The aim is a density of 18.766 g/cm³ for TaW2 (Fmmm), within 0.010 g/cm³, by changing the strain along [100] under uniaxial stress. Each setting was calculated with PBEsol, using VASP. Keep in mind that we can only run the calculations at -2, -1, 0, +1 and +2 %, so the answer has to be one of those settings.

Starting at 0 %, the value is 18.696 g/cm³.

The current result is too low, and stretching a crystal usually lowers its density. Putting those two together, the next setting to try was -2 %. It gave 18.841 g/cm³.

If the value changed linearly, the target would be reached near -1.0 %. So the next run is at -1 %, the nearest setting available, giving 18.769 g/cm³.

Since this is within the tolerance, the search is finished, with three runs in total.